The search covers 16 crystals of space group P-3m1 that contain chlorine, with the goal of a minimum direct gap of 4.5 eV within 0.1 eV. One candidate at a time is calculated with PBEsol, run in Quantum ESPRESSO 7.5.

Earlier calculations provide the formation energy for every candidate. These values are collected in the following table.

```
candidate	formation energy (eV/atom)
Rb2LiRhCl6	-1.52
Cs2ScAgCl6	-1.86
CsRbCl2	-1.99
Li5AgCl6	-1.63
Rb2CuSbCl6	-1.25
Cs2ScCuCl6	-1.85
Rb4TiPtCl12	-1.58
KTlCl2	-1.46
RbAgCl2	-1.15
Li2CuCl3	-1.33
Cs3BrCl2	-1.99
Cs3As2Cl9	-1.40
Cs2ScAuCl6	-1.73
Li2AuCl3	-1.14
K3BrCl2	-1.95
Na3BrCl2	-1.79
```

Previous work on crystals of space group P-3m1 that contain chlorine indicates that a higher formation energy usually accompanies a smaller minimum direct gap. This relation helps decide which candidate to try next.

1. The search starts with CsRbCl2. Its calculated minimum direct gap is 4.9 eV.
2. The value is above the target. The next candidate therefore has a higher formation energy: Cs2ScAgCl6, at −1.86 eV/atom, gives 2.8 eV.
3. As the result falls short of the target, we turn to a crystal with a lower formation energy, namely K3BrCl2 (−1.95 eV/atom), which yields 4.5 eV.

This crystal is therefore the one that was looked for, and the search ends here.